# Search over biaxial strain in the (10-10) plane for a set density of InSb (wurtzite)

Question: at which biaxial strain in the (10-10) plane does the density of InSb (wurtzite) reach 5.272 g/cm³, within 0.010 g/cm³? Calculations with PBE in CP2K 2026.2 are used to find out. The available settings are -1, 0, +1 and +2 %, and no others can be run.

Run 1, at 0 %, yields 5.333 g/cm³.
So far the value is too high. Known from physics: stretching a crystal usually lowers its density. Next run uses +1 % and gives 5.265 g/cm³.
With 5.265 g/cm³ at +1 %, the search ends.
Interpolation between the runs puts exactly 5.272 g/cm³ at about +0.90 %.